### Which biaxial strain in the (001) plane gives MgCd3Se2S2 (Cm) the wanted mean nearest-neighbour distance

The task is to find the biaxial strain in the (001) plane at which MgCd3Se2S2 (Cm) has a mean nearest-neighbour distance of 2.5173 Å, to within 0.0009 Å. The calculations use PBEsol in VASP 6.6.1. The calculations can be set up for the following settings and no others: -3, -2, -1 and 0 %.

A first run at 0 % returns 2.5288 Å. So far the result is too high. We know that stretching a crystal usually moves its atoms apart. This points to -1 % as the next setting, which gives 2.5229 Å.

From the last two runs, a linear estimate gives roughly -1.9 %. The nearest setting is -2 %, with a result of 2.5168 Å. This falls within the tolerance. The search is complete after three runs.